Search for the biaxial strain in the (001) plane that brings the density of NbBi (I4_1md) to 10.692 g/cm³, within 0.010 g/cm³, using PBE calculations in VASP 6.6.1. The available settings are -1.6, -0.8, 0, +0.8 and +1.6 %. No runs are possible between or beyond them.

Began at 0 % and got 10.770 g/cm³.

As the value is too high and stretching a crystal usually lowers its density, the search moves to +1.6 %. This gives 10.608 g/cm³.

A straight line through the last two runs reaches the target at about +0.77 %. Nearest available setting is +0.8 %, which gives 10.691 g/cm³.

Inside the tolerance, so search finished. Total: three runs.